## A search of films that contain iodine for a given electron affinity

Which of 10 films that contain iodine has an electron affinity of 1.7 eV, within 0.1 eV? The electron affinity is calculated for one candidate at a time with r2SCAN in the unnamed plane-wave code.

For each candidate, the table lists the band gap obtained in earlier calculations.

```
candidate       crystal structure    film  band gap (eV)
CsIBr2(10-10)                R-3m  14.8 Å          2.114
Rb2SiI5Br(100)               I4mm   7.9 Å          1.061
CuAgI2(11-20)                P3m1  10.8 Å          1.738
BiSb2I2Br(100)               P2_1   8.7 Å          1.307
Li2HIO(001)                  Pnma  13.0 Å          4.398
TlPbI3(110)                  Cmcm   4.4 Å          1.912
CuI(110)              zinc blende  10.6 Å          2.023
NaIO4(001)                 I4_1/a   8.5 Å          2.943
SrBiIO2(100)                 Cmcm   8.8 Å          1.365
AgIO4(001)                 I4_1/a  11.7 Å          0.695
```

In earlier results for films that contain iodine, those with a larger band gap mostly had a smaller electron affinity. This trend is used to decide which candidate to try next. Candidate 1 is BiSb2I2Br(100), giving 4.2 eV. The result lies above the target, which points to a larger band gap. The next candidate is NaIO4(001), with 2.943 eV, and it gives 5.7 eV. The result for NaIO4(001) moved away from the target, against the rule of thumb, so the band gap is not all that counts. The search continues. Because the last result exceeds the target, Li2HIO(001) is taken next for its larger band gap of 4.398 eV. Its result is 1.7 eV. With this the search is complete. This crystal meets the target of 1.7 eV within the tolerance.